The question is which of 14 crystals of 5 elements has a mean nearest-neighbour distance of 2.230 Å, within 0.030 Å. The mean nearest-neighbour distance is calculated with r2SCAN in the unnamed code, one candidate at a time. For each candidate the mean atomic mass is already available:

| candidate | structure | mean atomic mass (u) |
|---|---|---|
| BaSrHfTiO6 | P4/nmm | 55 |
| ZrHf2Ti4SnO16 | C2 | 42 |
| In4Cu4TeSe3S4 | P1 | 75 |
| Mg2SiGeSn2O10 | Cm | 34 |
| HfTiTa2Nb2C6 | P3m1 | 71 |
| MgZnGaAgS4 | I-4 | 49 |
| AlGa4Sb3AsP | P1 | 78 |
| Al3In3SbAs3P2 | P31m | 69 |
| Al5GaIn2Sb4As4 | P1 | 76 |
| CsLaZrHfO6 | Amm2 | 64 |
| AlGa2In3Sb4P2 | C2 | 88 |
| MgAu2SiSe3S | Cm | 89 |
| AlGaCu2Se2O2 | C2 | 52 |
| BaSrCa2Ti4O12 | I4/mmm | 34 |

What helps in picking candidates is that, for crystals of 5 elements, earlier results mostly pair a higher mean atomic mass with a larger mean nearest-neighbour distance.

1. Starting with In4Cu4TeSe3S4, the result is 2.392 Å.
2. Too high. A lower mean atomic mass should help, so CsLaZrHfO6 is next, with a mean atomic mass of 64 u, and it gives 2.210 Å.

So this crystal is the one, found after two runs.